# Search among crystals of the CsCl type for a given density

Problem: which of 9 crystals of the CsCl type has a density of 6.947 g/cm³, within 0.400 g/cm³? The density is calculated with PBE in VASP, one candidate at a time. The candidates, with their known mean atomic mass:

| candidate | mean atomic mass (u) |
|---|---|
| TmO | 92.46 |
| HgOs | 195.41 |
| EuBi | 180.47 |
| LiW | 95.39 |
| KF | 29.05 |
| LuSc | 109.96 |
| CoSi | 43.51 |
| IrAs | 133.57 |
| SrV | 69.28 |

In earlier results for crystals of the CsCl type, the mean atomic mass and the density mostly rise together: a higher mean atomic mass, a higher density. This trend guides the search among the candidates. We start with KF. The result is 2.787 g/cm³. Too low. Next is a crystal with a higher mean atomic mass, namely SrV (69.28 u), which gives 3.621 g/cm³. Since the value is below the target, we move to a higher mean atomic mass and take LuSc, whose mean atomic mass is 109.96 u. The result is 6.755 g/cm³. With 6.755 g/cm³, LuSc fulfils the condition after three runs.